The search described here concerns the pressure at which the lattice parameter b of HfSi3GeSnN8 (Pm) attains 3.117 Å, allowing a deviation of 0.002 Å. It relies on calculations with PBE, run in VASP 6.6.1. Results can be obtained at 0, 1.5, 3, 4.5 and 6 GPa, and at no other settings.

The search begins at 4.5 GPa, where the result is 3.089 Å. The result so far is too low. The relation that pressure usually shortens the lattice parameters determines the side on which the search continues, and the calculation at 3 GPa yields 3.098 Å. The last two runs, joined by a straight line, indicate the target at roughly −0.2 GPa. The closest setting that can be used is 0 GPa, where the result is 3.117 Å. This value lies within the tolerance, and the search concludes.